# Controlling the band gap of GaN (zinc blende) with the biaxial strain in the plane normal to [111]: a worked exercise

Our target is a band gap of 1.95 eV for GaN (zinc blende), with a tolerance of 0.02 eV. The quantity to vary is the biaxial strain in the plane normal to [111]. Calculations are done with r2SCAN in the unnamed code. Only the settings 0, +0.42, +0.83, +1.25, +2.08 and +2.5 % are available for the calculations.

A first calculation at +0.42 % yields 2.10 eV. The result is above the target. To learn which way the value moves, we run at 0 %. This gives 2.17 eV. The linear estimate is +1.32 %. Of the available settings, +1.25 % is nearest. It yields 1.96 eV. This is within the tolerance. The search ends here.